### Searching among crystals with the rock-salt structure for a target density

Which of these 12 crystals with the rock-salt structure has a density of 13.86 g/cm³, within 0.50 g/cm³? To answer that, the candidates were calculated one at a time with revPBE+D3(BJ) in VASP.

For each candidate, the mean atomic mass is already known, as listed below.

```
candidate  mean atomic mass (u)
YSb                       105.3
HfC                        95.3
LiCl                       21.2
TaC                        96.5
HfN                        96.2
LaP                        84.9
KBr                        59.5
TiC                        29.9
KI                         83.0
CdSe                       95.7
CaO                        28.0
CoO                        37.5
```

A helpful pattern from earlier work on crystals with the rock-salt structure is that those with a higher mean atomic mass mostly have a higher density. We can use that to decide which candidate to try. Starting with LiCl, the calculated density is 2.25 g/cm³. The value is too low. Going to a higher mean atomic mass leads to TaC at 96.5 u, which gives 14.70 g/cm³. A linear estimate from the last two runs gives a mean atomic mass of roughly 91.4 u. The nearest crystal still available is HfC (95.3 u), with a result of 12.93 g/cm³. Too low, so the next choice is a crystal whose mean atomic mass is higher. That is HfN, at 96.2 u, and it comes out at 14.08 g/cm³. This is close enough to the target of 13.86 g/cm³, so the search ends here, after four runs.